## Search for the pressure that gives PbTiO3 (cubic perovskite) the wanted band gap

Calculations with PBEsol (VASP 6.6.1) were used to establish which pressure brings the band gap of PbTiO3 (cubic perovskite) to 1.404 eV, with a tolerance of 0.007 eV. Only the settings 0, 4, 8, 12 and 16 GPa were accessible in the calculations.

A value of 1.499 eV is obtained in the first run, at 4 GPa. This is above the target, and since a single run does not show which direction to take, a second run follows at 12 GPa, giving 1.434 eV.

Joining the last two runs by a straight line gives an estimate of about 15.7 GPa, and the closest setting that can be used, 16 GPa, gives 1.399 eV. This lies within the tolerance, so the search ends here.